We search 15 crystals of the Cu3Au type for one with an elastic constant C11 of 362 GPa to within 10 GPa. Candidates are calculated one after another using LDA in GPAW. Earlier calculations provide the mean nearest-neighbour distance for every candidate. These values are collected below.

```
candidate  mean nearest-neighbour distance (Å)
VAu3                                    2.8493
YPd3                                    2.8390
LaPd3                                   2.9118
Pd3Ru                                   2.6963
TaHg3                                   2.9897
Al3Rh                                   2.7000
VRh3                                    2.6397
Pd3Sn                                   2.7851
NiW3                                    2.7081
InAg3                                   2.8884
CdAu3                                   2.8946
Mg3Ni                                   2.8535
Zn3Sn                                   2.8655
CuAu3                                   2.8008
Ni3Sn                                   2.5691
```

The choice of the next candidate follows a tendency seen in earlier results for crystals of the Cu3Au type, where a larger mean nearest-neighbour distance mostly goes with a lower elastic constant C11. A first calculation for VRh3 yields 481 GPa. Because this is too high, the search moves to Pd3Sn, a crystal with a larger mean nearest-neighbour distance of 2.7851 Å. Its result is 266 GPa. A straight line through the last two results puts the target at a mean nearest-neighbour distance of about 2.7202 Å. Of the crystals left, NiW3 comes nearest, with 2.7081 Å, and gives 358 GPa. This crystal is therefore the one that was sought, and the search ends after three runs.